The pressure at which Ta3VO10 (Pm) reaches a given lattice parameter b

The task is to find the pressure at which Ta3VO10 (Pm) has a lattice parameter b of 3.6945 Å, within 0.0060 Å. The runs use LDA in VASP. Runs can be made only at 0, 3, 6 and 9 GPa. Settings in between cannot be run.

The search begins at 0 GPa, with a result of 3.7430 Å. Because pressure usually shortens the lattice parameters and the current value is too high, the next setting to try is 6 GPa. This yields 3.6490 Å. Draw a straight line through the last two results. It meets the target at roughly 3.1 GPa. Next run: 3 GPa, giving 3.6923 Å. The result is close enough to the target 3.6945 Å. No further run is needed.